Which of the crystals of space group P4/nmm meets a target longitudinal speed of sound

Target: a longitudinal speed of sound of 4.5 km/s, within 0.1 km/s. Candidates: 8 crystals of space group P4/nmm. Method: PET-OMat-S in UPET, one candidate per run.

Earlier calculations provide these mean nearest-neighbour distances for the candidates:

| candidate | mean nearest-neighbour distance (Å) |
|---|---|
| ZrAgGe2 | 2.7878 |
| TaNbN | 2.2100 |
| NaAuSe | 2.9146 |
| MgAgSb | 2.9270 |
| KMgP | 2.9051 |
| RbLiSe | 2.9442 |
| ZrHfN2 | 2.2485 |
| GaIrRe6 | 2.6739 |

Among crystals of space group P4/nmm, earlier results link a larger mean nearest-neighbour distance to a lower longitudinal speed of sound in most cases. The search uses this.

1. The search starts with RbLiSe, which gives 3.3 km/s.
2. Below the target. Next is GaIrRe6, whose mean nearest-neighbour distance is smaller at 2.6739 Å, giving 4.6 km/s.

This is the crystal the search was looking for.